To locate the strain along [001] under uniaxial stress giving a volume per atom of 14.26 Å³ (within 0.02 Å³) for Ti2SnPb3O9 (Cm), a series of PBE calculations was run in VASP 6.6.1. The grid of settings comprised -3, -2, -1 and 0 % only.

Starting at 0 %, we obtained 14.63 Å³. The value obtained so far was too high. Since stretching a crystal usually gives it more volume, the next run used -2 %, which gave 14.40 Å³. The straight line through the previous two runs crossed the target at about -3.2 %. At -3 %, the setting nearest to this, the value was 14.27 Å³. This was within the tolerance, and the search ended.